The task: find among 9 crystals that contain indium one whose effective hole mass is 0.26 mₑ, within 0.02 mₑ. I worked through the candidates one at a time with vdW-DF-C09 in SIESTA. For each candidate, the band gap is known from earlier calculations. Here are the values.

| candidate | structure | band gap (eV) |
|---|---|---|
| Al7InAs3P5 | Cm | 1.41 |
| Sc2GaInO6 | P-3m1 | 2.00 |
| LiIn2AgTe4 | I-4 | 0.81 |
| InBSbP | R3m | 0.55 |
| Al2GaInO6 | Cm | 2.28 |
| In2Te5 | I4/m | 0.68 |
| AlIn2AsP2 | I-4m2 | 0.91 |
| InP | zinc blende | 0.51 |
| GaIn4P5 | I-4 | 0.72 |

For crystals that contain indium, earlier results show a clear tendency: a larger band gap mostly comes with a larger effective hole mass. I let this guide the choice. I began with Al2GaInO6 and got 2.32 mₑ. Since the value is too high, I chose InBSbP, with a band gap of 0.55 eV, which is smaller. The result is 0.15 mₑ. Fitting a straight line to the last two results suggests a band gap of about 0.64 eV. The nearest remaining candidate, In2Te5 with 0.68 eV, gives 0.26 mₑ. This is the crystal I was looking for, and the search ends after three runs.